# Selecting from crystals of space group C2/m by longitudinal speed of sound

Among 12 crystals of space group C2/m, which reaches a longitudinal speed of sound of 9.643 km/s to within 0.080 km/s? Calculations with VASP at the PBEsol level, one crystal at a time, decide it. The mean atomic mass is already known for all candidates:

\begin{tabular}{lr}
\hline
candidate & mean atomic mass (u) \\
\hline
ScInCu2O4 & 43.9 \\
YScIn2N4 & 52.4 \\
AlInCu2O4 & 41.6 \\
Y2Hf2O7 & 58.8 \\
Ba2LaNbO6 & 60.2 \\
AlNi & 42.8 \\
Lu2ScAlO6 & 51.8 \\
Ba3SrLi4P4 & 54.3 \\
Al2O3 & 20.4 \\
K3La2YTe6 & 104.1 \\
Na3Sc2InS6 & 38.8 \\
Al3Cu & 36.1 \\
\hline
\end{tabular}

Earlier results show that, for crystals of space group C2/m, the longitudinal speed of sound is mostly lower when the mean atomic mass is higher. This guides which candidate comes next. Starting with Ba2LaNbO6, the longitudinal speed of sound comes out as 5.439 km/s. Too low. Next is Al2O3, with the lower mean atomic mass of 20.4 u, giving 9.591 km/s. That matches 9.643 km/s within tolerance, and this crystal is the one looked for, found after two runs.